### Maximum zone-centre phonon frequency without LO shift across crystals of space group P-6m2

I used PBE in SIESTA 5.4.2 to find which of 9 crystals of space group P-6m2 reaches a maximum zone-centre phonon frequency without LO shift of 280.65 cm⁻¹. The tolerance was 20.00 cm⁻¹, and each run covered one candidate. The volume per atom of every candidate is already known from earlier calculations. I have listed them below.

```
candidate  volume per atom (Å³)
Ti6ZnSn                    17.3
LiNi6P4                    12.0
YGaN2                      15.0
TiMoSi2                    15.1
Ni2CuSn                    15.6
BaHgBi                     36.4
BaPtSb                     30.4
VWN2                        9.6
BaAgBi                     34.7
```

I went by a trend seen in earlier results for crystals of space group P-6m2. Those with a larger volume per atom mostly have a lower maximum zone-centre phonon frequency without LO shift. I started with Ni2CuSn, which gives 302.27 cm⁻¹. That is too high. So the next candidate has a larger volume per atom: Ti6ZnSn, at 17.3 Å³. It gives 276.20 cm⁻¹. So this is the crystal that meets 280.65 cm⁻¹.